Task: among 8 crystals that contain aluminium, find one with a formation energy of −0.1175 eV/atom to within 0.0200 eV/atom. Candidates are calculated one after another with PBE in GPAW.

From earlier calculations we already know the mean nearest-neighbour distance for every candidate. Here they are:

```
candidate           mean nearest-neighbour distance (Å)
Al2CoCu (Heusler)                                  2.53
AlGaIn2Se3S3 (P1)                                  2.49
AlGaIn4Sb6 (P3m1)                                  2.78
AlInO3 (P6_3/mmc)                                  1.96
Zr6AlSiC4 (P-6m2)                                  2.40
Al4BiP3 (Amm2)                                     2.44
Nb8Al2C3N3 (P-3m1)                                 2.27
AlGaSe3 (Cc)                                       2.40
```

For crystals that contain aluminium, past results show mean nearest-neighbour distance and formation energy mostly rising together: a larger mean nearest-neighbour distance, a higher formation energy. That steers the search.

Starting with AlGaIn2Se3S3: −0.5813 eV/atom. That falls short. Trying a larger mean nearest-neighbour distance with AlGaIn4Sb6 (2.78 Å) gives −0.1282 eV/atom. So this crystal is the one the search was after. Done after two runs.